Here is a search problem. Which of these 11 crystals of three elements has a mean nearest-neighbour distance of 1.93 Å to within 0.03 Å? We answer it with Quantum ESPRESSO at the PBE level, one candidate after another. The table below gives the mean atomic mass of each candidate, which is known beforehand.

```json
[
  {"candidate": "Co2NiCu", "structure": "P-6m2", "mean atomic mass (u)": 60.03},
  {"candidate": "TlPbI3", "structure": "cubic perovskite", "mean atomic mass (u)": 158.46},
  {"candidate": "Zn4TeS3", "structure": "P-43m", "mean atomic mass (u)": 60.66},
  {"candidate": "In3BP4", "structure": "P-43m", "mean atomic mass (u)": 59.90},
  {"candidate": "Zr2HF", "structure": "P-4m2", "mean atomic mass (u)": 50.61},
  {"candidate": "CrW3N4", "structure": "P3m1", "mean atomic mass (u)": 82.44},
  {"candidate": "VBO3", "structure": "R-3c", "mean atomic mass (u)": 21.95},
  {"candidate": "CsPbF3", "structure": "Amm2", "mean atomic mass (u)": 79.42},
  {"candidate": "MnFeCo6", "structure": "P4/mmm", "mean atomic mass (u)": 58.05},
  {"candidate": "ZrSn3O8", "structure": "P3m1", "mean atomic mass (u)": 47.95},
  {"candidate": "Ge2Pb3C", "structure": "P3m1", "mean atomic mass (u)": 129.81}
]
```

For crystals of three elements, earlier results show the mean atomic mass and the mean nearest-neighbour distance mostly rising together, so a higher mean atomic mass suggests a larger mean nearest-neighbour distance. That guides our choice.

Starting with Zr2HF, we get 2.07 Å. That's above the target. Next is ZrSn3O8, whose mean atomic mass is lower at 47.95 u, and it gives 1.94 Å. This crystal fits the target, and the search is done.